We seek the strain along [001] under uniaxial stress for which the calculated volume per atom of Sr2CaTi2O7 (I4mm) equals 12.953 Å³ within 0.007 Å³. All runs use PBE in VASP. The admissible settings are -0.75, 0, +0.75 and +1.5 %, and no values between them are computed.

The first run, at +1.5 %, gives 13.004 Å³. The value so far is too high. Since stretching a crystal usually gives it more volume, the next setting is +0.75 %, which gives 12.956 Å³. This meets the target of 12.953 Å³ within the tolerance. The search is complete.